At which strain along [100] under uniaxial stress does the volume per atom of La2FeCoO6 (P-1) reach 11.38 Å³, within 0.01 Å³? This section answers the question with PBEsol calculations in VASP. Calculations are available only at 0, +1.5, +3 and +4.5 %.

A first calculation at +1.5 % yields 11.23 Å³. It is known that stretching a crystal usually gives it more volume. Given a result that is too low, the search continued with +3 %, which gave 11.30 Å³.

A straight line through the previous two results crosses the target at about +4.7 %. Taking the nearest available setting, +4.5 %, yields 11.38 Å³. This lies within the tolerance, and the search ends after three runs.